### Searching crystals of three elements for a target mean nearest-neighbour distance

We have 12 crystals of three elements and want one whose mean nearest-neighbour distance is 2.280 Å, give or take 0.030 Å. We calculate the mean nearest-neighbour distance for one candidate after another with PBEsol in VASP.

The mean atomic mass is known for each crystal, and we list it below:

| candidate | structure | mean atomic mass (u) |
|---|---|---|
| Zn6Te5Se | Cm | 92 |
| Cu2SnBi | P-6m2 | 114 |
| Sc2Sn2O7 | C2/m | 40 |
| Ga7Sb2P5 | R3m | 63 |
| Hg3SeS2 | P3m1 | 124 |
| Pb5Se4S | R3m | 138 |
| Y4S3O3 | P2/m | 50 |
| Co3Sn2S2 | R-3m | 68 |
| CaW6O18 | P6/mmm | 57 |
| CaGe4S5 | I4/mmm | 49 |
| Na2HgSe2 | I4/mmm | 81 |
| Na2OsBr6 | Fm-3m | 80 |

If we look at earlier results for crystals of three elements, a higher mean atomic mass mostly comes with a larger mean nearest-neighbour distance. We choose the next candidate with that in mind.

We try Na2HgSe2 first and find 2.659 Å.

Since we're above the target, we try Sc2Sn2O7, with its lower mean atomic mass of 40 u. It gives 1.973 Å.

A straight line through the last two results aims at a mean atomic mass near 58 u. So we run CaW6O18, whose mean atomic mass of 57 u is the closest left, and get 1.934 Å.

That goes against the rule of thumb: CaW6O18 takes us away from the target. Clearly mean atomic mass isn't the whole story, so we continue. Since we're below the target, we try Na2OsBr6, with its higher mean atomic mass of 80 u. It gives 2.706 Å.

Fitting a straight line to the last two results, we land at a mean atomic mass of roughly 67 u. Among those left, Co3Sn2S2 is closest with 68 u, and it gives 2.282 Å.

This crystal fits 2.280 Å, and the search ends here after five runs.